### Co2Ni2Si3Ge (Pm): the biaxial strain in the (100) plane that gives a chosen density

The density of Co2Ni2Si3Ge (Pm) is to be brought to 7.04 g/cm³, within 0.01 g/cm³, by choosing the biaxial strain in the (100) plane. The calculations use VASP 6.6.1 with PBEsol. Calculations can be done at -4.5, -3, -1.5 and 0 % and at no other setting.

The first value, obtained at 0 %, is 6.83 g/cm³. It is known that stretching a crystal usually lowers its density. With the current value too low, the search continues at −1.5 %, which yields 6.94 g/cm³. A straight line through the two latest results crosses the target near −2.9 %. The closest available setting is −3 %, and it yields 7.03 g/cm³. This meets the target. The setting −3 % gives 7.03 g/cm³, reached in three runs.

The following table gives each of these runs in order of execution.

| strain (%) | density (g/cm³) |
|---|---|
| 0 | 6.83 |
| −1.5 | 6.94 |
| −3 | 7.03 |